Which biaxial strain in the (001) plane gives Cu3PS4 (Pm) a density of 4.13 g/cm³ within 0.01 g/cm³? Calculations with r2SCAN in VASP 6.6.1 answer this. The accessible settings are limited to -1.6, -0.8, 0, +0.8 and +1.6 %.

The first run, at 0 %, gives 4.16 g/cm³. Because stretching a crystal usually lowers its density, a value that is too high points to +1.6 % as the next setting. That run gives 4.09 g/cm³. A straight line through the two latest results crosses the target at roughly +0.69 %. With +0.8 % as the nearest available setting, the run gives 4.13 g/cm³. The tolerance is met, and the search concludes.